The question is which strain along [0001] under uniaxial stress gives VAuO2 (R-3m) a density of 8.61 g/cm³, to within 0.01 g/cm³, and it is answered by PBE+D3(BJ) calculations in VASP. Here the available settings are 0, +0.75, +1.5 and +2.25 %, and results exist for no others.

At 0 %, the first run gives a value of 8.73 g/cm³. The result up to now is too high. It is known that stretching a crystal usually lowers its density, so the setting should be changed in that sense, and we therefore try +1.5 %, obtaining 8.61 g/cm³. With this result inside the tolerance, the search is finished.